Matching a wanted shear modulus within crystals that contain zirconium

The question here is which of 15 crystals that contain zirconium has a shear modulus of 54 GPa, within 5 GPa. We calculate the shear modulus for one candidate at a time, using PET-MAD-S 1.6 in UPET. The candidates and their formation energy, as known from earlier calculations, are these:

\begin{tabular}{lr}
\hline
candidate & formation energy (eV/atom) \\
\hline
ZrHf2Ti2N5 (R3m) & -1.93 \\
ZrVSi2 (P2\_1/m) & -0.62 \\
Zr2HfCN2 (Imm2) & -1.73 \\
ZrAlN2 (R-3m) & -1.50 \\
ZrSn2N4 (Pm) & -0.41 \\
Zr2Mo2C3N (R-3m) & -0.56 \\
ZrHf5C3N3 (Cm) & -1.59 \\
ZrTaV4 (F-43m) & -0.01 \\
Zr2HfN4 (Imma) & -1.89 \\
ZrTiTaN3 (P-3m1) & -1.64 \\
ZrTaN2 (P-6) & -1.50 \\
ZrTiPd2Sn2 (P-4m2) & -0.73 \\
ZrHf3N4 (Pm-3m) & -1.93 \\
ZrWMoN3 (Cmc2\_1) & -0.80 \\
ZrPtGe (P-43m) & -0.70 \\
\hline
\end{tabular}

In crystals that contain zirconium, as earlier results show, the shear modulus mostly decreases as the formation energy becomes higher. This served as our guide in the search.

The search begins with Zr2HfCN2. Its shear modulus is 154 GPa. Too high, so we move to a higher formation energy. The candidate ZrSn2N4 has −0.41 eV/atom and gives 25 GPa. A straight-line estimate through the latest two results gives a formation energy of about −0.71 eV/atom. Of the candidates not yet calculated, ZrPtGe lies nearest, at −0.70 eV/atom, and yields 30 GPa. Since the value is too low, the next choice is ZrWMoN3, with a lower formation energy of −0.80 eV/atom. Its result is 149 GPa. Since the value is too high, the next choice is ZrTiPd2Sn2, with a higher formation energy of −0.73 eV/atom. Its result is 55 GPa. This is the crystal we were looking for, so the search ends here.